The target is a density of 7.69 g/cm³ for WMoSe2S2 (P3m1), within 0.01 g/cm³. The setting to vary is the biaxial strain in the (0001) plane. Each run uses GFN1-xTB in tblite 0.8.0. The search is limited to the settings -0.75, 0, +0.75 and +1.5 %.

A run at +0.75 % comes first. It returns 7.49 g/cm³.

The value so far is too low. We know that stretching a crystal usually lowers its density. The next setting is therefore 0 %. It gives 7.59 g/cm³.

A straight line through the last two runs reaches the target at about −0.75 %. The nearest available setting is −0.75 %. It gives 7.68 g/cm³.

This is within the tolerance. The search ends.